Locating a crystal with a given mean nearest-neighbour distance among crystals of space group Cm that contain carbon

We search 10 crystals of space group Cm that contain carbon for a mean nearest-neighbour distance of 2.2057 Å, with a tolerance of 0.0100 Å, calculating one candidate at a time with MACE-MPA-0 in MACE.

The mean atomic mass needs no calculation, as it is known for all candidates. It is shown in the table below.

```json
[
  {"candidate": "TiSiC2", "mean atomic mass (u)": 25},
  {"candidate": "Si3Ge2PbC2", "mean atomic mass (u)": 58},
  {"candidate": "Nb3Si4Ge2C5", "mean atomic mass (u)": 43},
  {"candidate": "Hf3Ta5C5", "mean atomic mass (u)": 115},
  {"candidate": "Zr2Hf4C3N3", "mean atomic mass (u)": 81},
  {"candidate": "Hf3W3C5", "mean atomic mass (u)": 104},
  {"candidate": "TiCrCN", "mean atomic mass (u)": 31},
  {"candidate": "TaSi4C5", "mean atomic mass (u)": 35},
  {"candidate": "Si11Sn3C2", "mean atomic mass (u)": 43},
  {"candidate": "Na3LiC2O6", "mean atomic mass (u)": 16}
]
```

To guide the choice, we rely on earlier results for crystals of space group Cm that contain carbon: where the mean atomic mass is higher, the mean nearest-neighbour distance is mostly larger as well.

1. The first candidate is Hf3W3C5, whose mean nearest-neighbour distance comes out at 2.1278 Å.
2. Since the value is too low, we try Hf3Ta5C5, whose mean atomic mass is higher at 115 u. The result is 2.1992 Å.

This is the crystal we were looking for, so the search stops here.